To find which of 8 crystals of two elements reaches a band gap of 1.565 eV within 0.200 eV, candidates are calculated in turn with B3LYP in the unnamed plane-wave code. The geometries of the crystals come from an earlier relaxation with PBE. The following table lists the candidates together with their known mean atomic mass.

| candidate | mean atomic mass (u) |
|---|---|
| SiO2 (rutile) | 20.03 |
| RuAs2 (Pnnm) | 83.64 |
| SiO2 (P4_2/mnm) | 20.03 |
| Sc2O3 (R-3c) | 27.58 |
| HfO2 (rutile) | 70.16 |
| OsAs2 (Pnnm) | 113.36 |
| AlN (wurtzite) | 20.49 |
| TiO2 (P4_2/nmc) | 26.62 |

Previous work on crystals of two elements indicates that a higher mean atomic mass usually accompanies a smaller band gap. This relation helps decide which candidate to try next. We begin with SiO2 (rutile), for which the calculation gives 7.448 eV. Since the last result is too high, RuAs2 is chosen next for its higher mean atomic mass of 83.64 u. The calculation gives 1.435 eV. This crystal meets the requirement, and the search is complete after two runs.